# Search over shear strain between [0001] and [1-100] for the minimum direct gap of LiNbO3 (R3c)

Target: a minimum direct gap of 4.020 eV for LiNbO3 (R3c), within 0.006 eV. Setting varied: shear strain between [0001] and [1-100]. Method: r2SCAN in the unnamed code. The data set covers 0, +1.2, +2.4 and +3.6 % and no other settings.

First run: at +3.6 %, 3.948 eV. The first run used a setting at one end of the range. Its result was too low. Only settings on one side are left. The next run uses +2.4 % and gives 3.978 eV. By a straight line through the last two points, the target lies at about +0.7 %. Nearest setting: +1.2 %. Result: 4.020 eV. This matches the target of 4.020 eV within the tolerance. The search stops after three runs.